The task here is to pick out, from 11 films that contain copper, one with an electron affinity of 2.6 eV to within 0.1 eV. The electron affinity is calculated one crystal after another, using PBEsol in VASP 6.6.1.

The table lists the band gap of each candidate, known from previous calculations.

```
candidate	crystal structure	film	band gap (eV)
YCuTe2(11-20)	P3m1	8.6 Å	1.08
GaInCu2O4(11-20)	P-3m1	4.7 Å	0.34
CuAgI2(11-20)	P3m1	10.8 Å	1.40
AlInCu2O4(10-10)	P-3m1	5.3 Å	0.71
LuZnCuAs2(11-20)	P3m1	4.0 Å	1.13
CuH(10-10)	wurtzite	9.8 Å	0.48
Sc2CuGeN4(11-20)	P-6m2	6.8 Å	0.21
ScAlCu2O4(010)	C2/m	6.1 Å	1.99
LuCuIN(11-20)	P3m1	7.4 Å	1.40
CuBr(110)	zinc blende	7.9 Å	1.15
AlCuSe2(110)	I-42d	3.9 Å	2.47
```

Guide for the choice: in earlier results for films that contain copper, those with a larger band gap mostly have a smaller electron affinity. First candidate: YCuTe2(11-20). Its electron affinity comes out at 3.6 eV. Too high. Going to a larger band gap, I picked ScAlCu2O4(010) (1.99 eV), which gives 2.6 eV. ScAlCu2O4(010) meets the target of 2.6 eV with 2.6 eV, after two runs.